We search 11 crystals of space group P4/mmm for one whose minimum direct gap equals 2.951 eV within 0.100 eV. Each candidate requires a calculation with rev-vdW-DF2, carried out in VASP. All structures were first relaxed with r2SCAN, and the calculations were then performed on them. The table below lists the candidates together with their mean atomic mass, which is already known.

```
candidate  mean atomic mass (u)
SrHf2SnO6                    66
YMg2TaO6                     41
Mg2ScTaO6                    37
SrHf2PbO6                    75
BaCaHf2O6                    63
W2TeO9                       53
SrCaHf2O6                    58
BaHf2SnO6                    71
Sr2NbAlO6                    39
ScInN2                       47
BaHf2PbO6                    80
```

In earlier results for crystals of space group P4/mmm, the mean atomic mass and the minimum direct gap mostly rise together: a higher mean atomic mass goes with a larger minimum direct gap. This is used to select the next candidate.

1. For YMg2TaO6, taken first, the result is 0.559 eV.
2. Since the value lies below the target, BaHf2SnO6 follows, with its higher mean atomic mass of 71 u. It yields 2.997 eV.

This crystal is therefore the one that was sought, and the search ends here.